# How to screen crystals of space group I-42d for a target basal-plane lattice thermal conductivity at 300 K

This search goes through 12 crystals of space group I-42d to find one with a basal-plane lattice thermal conductivity at 300 K of 12.35 W/(m K), within 2.00 W/(m K). The basal-plane lattice thermal conductivity at 300 K is calculated with PET-OMat-S in UPET, one candidate at a time. To guide the choice, the table below gives the known mean atomic mass for every candidate.

```
candidate,mean atomic mass (u)
GaCuSe2,72.80
AlCuSe2,62.12
CdSiP2,50.61
MgHgTe2,120.02
Cd2SeS,83.96
MgHgS2,72.25
GaAlAs2,61.64
MgGeN2,31.24
GaAlN2,31.18
ScInN2,46.95
GaAlP2,39.66
CdGeP2,61.75
```

Here a trend helps: among crystals of space group I-42d, a higher mean atomic mass mostly goes with a lower basal-plane lattice thermal conductivity at 300 K, according to earlier results. This guides which candidate to try next.

We begin with GaAlN2. Its calculated basal-plane lattice thermal conductivity at 300 K is 80.17 W/(m K). That is too high, so next is a crystal with a higher mean atomic mass: Cd2SeS, at 83.96 u. It gives 9.98 W/(m K). Next, we draw a straight line through the last two results. It meets the target near a mean atomic mass of 82.18 u, so we take GaCuSe2, the closest remaining candidate at 72.80 u, and get 5.92 W/(m K). The result for GaCuSe2 moved away from the target, against the rule of thumb. So mean atomic mass is not all that counts, and the search continues. Because the result is too low, we choose AlCuSe2, whose mean atomic mass of 62.12 u is lower. Its result is 3.70 W/(m K). Here AlCuSe2 breaks the rule of thumb, since its result lies further from the target. This shows that mean atomic mass is not everything, so we keep searching. Because the result is too low, we choose CdSiP2, whose mean atomic mass of 50.61 u is lower. Its result is 12.16 W/(m K). This is the crystal we were looking for, so the search is finished.